Selecting from crystals with the rock-salt structure by net spin moment per atom

Candidates from 10 crystals with the rock-salt structure are calculated one by one with PBE in the unnamed code until one has a net spin moment per atom of 0.6 μB within 0.1 μB.

Earlier calculations give the following values of mean nearest-neighbour distance for the candidates.

```
candidate,mean nearest-neighbour distance (Å)
MnSe,2.6992
NdSe,3.0157
FeN,2.0305
NdTe,3.2229
CrN,2.0719
CoH,1.8512
FeSi,2.3572
VN,2.0584
NdS,2.8914
EuO,2.5307
```

Among crystals with the rock-salt structure, a larger mean nearest-neighbour distance has mostly gone with a larger net spin moment per atom in earlier results. The choice is guided by this. We start with EuO, whose net spin moment per atom comes out as 3.5 μB. The value exceeds the target, so CoH, with a smaller mean nearest-neighbour distance of 1.8512 Å, comes next and gives 0.6 μB. It is thus the crystal sought, identified after two runs.